We have 9 crystals that contain lanthanum and want one whose bulk modulus is 50.26 GPa, give or take 4.00 GPa. We calculate the bulk modulus for one candidate after another with PBEsol in the unnamed plane-wave code.

We know the formation energy of every candidate from earlier calculations. The table shows them.

| candidate | structure | formation energy (eV/atom) |
|---|---|---|
| La2ScAlO6 | P2_1/c | −3.490 |
| LaMnAs | P4/nmm | −0.699 |
| ThLa3Zn2 | Fmm2 | −0.129 |
| LaGaAu | P6_3/mmc | −0.780 |
| LaLuY2O6 | Pm | −3.538 |
| La2BiTe | I4_1/amd | −1.352 |
| LaCe7 | Fm-3m | 0.043 |
| La2HfPbO6 | R-3 | −2.946 |
| LaTaO4 | P2/c | −3.298 |

For crystals that contain lanthanum, earlier results tell us something useful: when the formation energy is higher, the bulk modulus is mostly lower. So we let the formation energy steer the search. We begin with La2BiTe and get 57.42 GPa. Too high. We move to a higher formation energy and take LaGaAu, whose formation energy is −0.780 eV/atom. It gives 80.10 GPa. The result for LaGaAu moves away from the target, against the rule of thumb, so formation energy is not all that matters. We keep searching. Since we're above the target, we try LaCe7, with its higher formation energy of 0.043 eV/atom. It gives 45.87 GPa. A straight line through the last two results puts the target at a formation energy of about −0.063 eV/atom. Of the crystals left, ThLa3Zn2 comes nearest, at −0.129 eV/atom, and gives 51.06 GPa. So this is the crystal we are looking for, and we stop after four runs.